Tuning the volume per atom of Hf2TaGeO8 (Pmm2) by pressure

The question was at which pressure the volume per atom of Hf2TaGeO8 (Pmm2) reaches 11.01 Å³, within 0.02 Å³. We answered it with MACE-MPA-0 calculations in MACE. Only the settings 0, 1.5, 3 and 6 GPa were available for the runs.

At 3 GPa, the first calculation gave 10.83 Å³. Because pressure lowers the volume per atom and the last result was too low, the next setting followed directly: 0 GPa. Its run gave 11.02 Å³.

It lay within the tolerance, and the search stopped there. An interpolation between the runs gave about 0.16 GPa as the setting for exactly 11.01 Å³.